## Which shear strain between [110] and [001] yields the wanted band gap for MgO (rock salt)

The band gap of MgO (rock salt) should come to 4.36 eV, within 0.01 eV. The shear strain between [110] and [001] that achieves this is sought with PBEsol in SIESTA 5.4.2. The available settings are 0, +1.8, +3.6 and +5.4 %, and nothing in between can be run.

Starting at 0 % yields 4.44 eV. Already at an end of the range, the first run gave a value that is too high. That leaves settings on one side only. Next is +1.8 %, which gives 4.36 eV. Close enough to 4.36 eV. The search stops after two runs.